For Ti2CO (R-3m), the biaxial strain in the (11-20) plane is adjusted until the in-plane stress comes to 8.35 GPa, within 1.00 GPa. The in-plane stress is calculated with PBEsol in VASP. Runs are available only at -2, -1, +1 and +2 %.

The first run, at −1 %, gives −5.12 GPa. So far the result is too low. Because more stretching needs more tensile stress, the search moved to +1 %. That run gave 4.69 GPa. A straight line through the last two results meets the target near +1.7 %. The run at +2 % gives 8.97 GPa. The search finished after three runs. The last result is within the tolerance.